Finding the pressure that gives CoSi2 (fluorite) a target change in volume per atom

The task is to find the pressure that gives CoSi2 (fluorite) a change in volume per atom of −4.5 %, to within 0.3 %. The runs use MACE-MPA-0 in MACE. Calculations are available only at the following settings: 5, 10, 15 and 20 GPa.

A first calculation at 15 GPa yields −6.6 %.

The result falls short of the target. A second run at 10 GPa, needed to find the direction, yields −4.6 %. This lies within the tolerance of the target, so the search ends after two runs.